For MgTe (wurtzite), we seek the strain along [1-100] under uniaxial stress giving a band gap of 2.182 eV, with a tolerance of 0.008 eV, from LDA calculations carried out in Quantum ESPRESSO 7.5. Structural relaxation had been carried out with PBEsol before the present calculations. Calculations are available only at 0, +1, +2 and +3 %.

Starting at 0 %, we obtain 2.271 eV. At the extreme setting the first result was too high, which leaves settings on one side only. The next run, at +1 %, gave 2.237 eV.

A straight line through the two most recent points meets the target near +2.6 %. The run at +3 %, the nearest possible setting, yields 2.161 eV. The linear estimate from the last two runs places the target near +2.4 %. We run at +2 %, the closest available setting, and obtain 2.201 eV. Between +2 % and +3 %, two adjacent settings, the result passes through 2.182 eV without either run falling within the tolerance. The search thus ends without a match. The nearest result, 2.201 eV, belongs to +2 %, and interpolation places the target at about +2.5 %.

The table below lists every run described above, in chronological order.

| strain (%) | band gap (eV) |
|---|---|
| 0 | 2.271 |
| 1 | 2.237 |
| 3 | 2.161 |
| 2 | 2.201 |